Setting share of Al replaced by In to obtain a target Poisson's ratio for AlSiCN (P3m1)

The question was which share of Al replaced by In gave AlSiCN (P3m1) a Poisson's ratio of 0.2075, within 0.0020. It was answered with calculations using r2SCAN in VASP 6.6.1. The set of settings at which runs could be made was restricted to 0, 33.3, 66.7 and 100 %.

A first calculation was made at 100 %. The result was 0.2507.

A value that was too high came from the first run, which had used the setting at the end of the range. The search therefore continued with 66.7 % on the only side left, and this run gave 0.2363.

A straight line through the last two runs reached the target at about 0 %. The nearest setting available was 0 %, which gave 0.2069.

The tolerance was met at this point, and the search ended.